## Searching crystals that contain sodium for a given band gap

The task is to find, among 11 crystals that contain sodium, a crystal whose band gap is 3.15 eV within 0.20 eV. I run HSE06+D3(BJ) in VASP 6.6.1 for one candidate after another. For the structures themselves I relied on a prior relaxation with PBEsol.

Below is the mean atomic mass of all candidates, known before the search.

| candidate | mean atomic mass (u) |
|---|---|
| Na6BiP (P-3m1) | 47 |
| Na3BiSe4 (I-43m) | 74 |
| Na2Se (antifluorite) | 42 |
| Na2SrCdSb2 (Pmc2_1) | 82 |
| NaLi3F4 (Pm-3m) | 15 |
| NaCl (rock salt) | 29 |
| RbNaS (P4/nmm) | 47 |
| Na3PSe4 (I-43m) | 52 |
| Cs2NaLaBr2Cl4 (P4/mmm) | 73 |
| Na3Bi (P6_3/mmc) | 69 |
| Na3AsSe2S2 (P2_1) | 46 |

For crystals that contain sodium, a higher mean atomic mass has mostly gone with a smaller band gap in earlier results, and this guides my choice.

For Na2SrCdSb2, the first candidate, I get a band gap of 0.89 eV. The result is below the target. I therefore choose Na3Bi, with a lower mean atomic mass of 69 u, and get 0.24 eV. The result for Na3Bi moved away from the target, against the rule of thumb, so mean atomic mass is not all that counts. I continue the search. Since the value is too low, I move to Na3PSe4, whose mean atomic mass is lower at 52 u. The result is 1.99 eV. From a linear estimate through the last two results, I expect the target near a mean atomic mass of 41 u. The closest remaining candidate is Na2Se, at 42 u. It yields 3.03 eV. This is the crystal I was after, which ends the search.